### Volume per atom of Sc2PbB2O7 (R32) as a function of strain along [0001] under uniaxial stress

The aim is to set the strain along [0001] under uniaxial stress so that Sc2PbB2O7 (R32) reaches a volume per atom of 16.726 Å³, to within 0.010 Å³. Calculations with r2SCAN in VASP are used for this. We can only run the calculations at -2, -1, 0, +1 and +2 %.

Run one, at 0 %, returns 16.832 Å³. The current value is too high. It is known that stretching a crystal usually gives it more volume. This points towards −1 %, which gives 16.783 Å³. Fit a straight line to the last two points. It meets the target at about −2.2 %. So the next run is at −2 %, the nearest setting, and gives 16.729 Å³. This is within the tolerance, so the search ends.